At which biaxial strain in the (001) plane does the band gap of ZrHfSiGeO8 (I-4) reach 3.87 eV, within 0.01 eV? We answer this with calculations using PBE in SIESTA 5.4.2. One practical point before we go on: calculations can be done only at -1.6, -0.8, 0, +0.8 and +1.6 %.

The first run, at 0 %, gives 3.94 eV. We are above the target, and one run is not enough to know the direction. So the next run is at -0.8 %, and it gives 4.02 eV. If we draw a straight line through the last two results, it hits the target at about +0.70 %. We run the nearest available setting, +0.8 %, and get 3.87 eV. That is close enough to the target of 3.87 eV, so the search stops here after three runs.